Screening films that contain tin for a target surface energy

This entry searches 15 films that contain tin for one with a surface energy of 0.434 J/m², within 0.050 J/m². Each candidate is calculated in turn with PET-OMat-S in UPET 0.3.1. The table below lists the mean nearest-neighbour distance of each candidate, taken from earlier calculations.

```
candidate	crystal structure	film	mean nearest-neighbour distance (Å)
Sn4PbSe5(110)	I4/mmm	12.0 Å	2.7945
Nb4Sn3(101)	I4/mmm	10.6 Å	2.8279
CoAgSn2(010)	Pmn2_1	20.7 Å	2.6496
Cu3AuSn4(010)	C2/m	4.3 Å	2.5759
NiAg2Sn(100)	Pmn2_1	9.1 Å	2.7353
Si3Ge4Sn2C(010)	Imm2	7.9 Å	2.3366
AgAuPdSn(100)	Pmn2_1	9.4 Å	2.8544
AuSn(110)	P4/mmm	14.6 Å	3.0274
Si2GeSnC2(010)	Cm	7.0 Å	1.9784
Si2SnO6(001)	C2/c	10.2 Å	1.6950
LaCu2Sn2(100)	P4/nmm	6.7 Å	2.7290
CdSn2Te3(10-10)	P-3m1	3.9 Å	2.8724
Mg2Sn(111)	antifluorite	7.9 Å	2.8867
FeSn2(101)	I4/mcm	6.1 Å	2.6251
GeSn(10-10)	NiAs type	7.1 Å	2.9023
```

For films that contain tin, earlier results point to a simple pattern: the mean nearest-neighbour distance and the surface energy tend to move in opposite directions. A larger mean nearest-neighbour distance mostly means a lower surface energy, and the choice follows from that. The first crystal calculated is Si3Ge4Sn2C(010). Its surface energy is 0.836 J/m². To bring the value down, a crystal with a larger mean nearest-neighbour distance is needed. CoAgSn2(010), with a mean nearest-neighbour distance of 2.6496 Å, gives 0.514 J/m². A linear estimate from the last two results points to a mean nearest-neighbour distance of about 2.7274 Å. LaCu2Sn2(100), at 2.7290 Å, is the nearest of those left, and its result is 0.905 J/m². This does not follow the rule of thumb: LaCu2Sn2(100) moves away from the target. Other factors besides the mean nearest-neighbour distance play a part, so more candidates are tried. To bring the value down, a crystal with a larger mean nearest-neighbour distance is needed. AuSn(110), with a mean nearest-neighbour distance of 3.0274 Å, gives 0.389 J/m². This is the crystal that was being looked for, so the search ends here.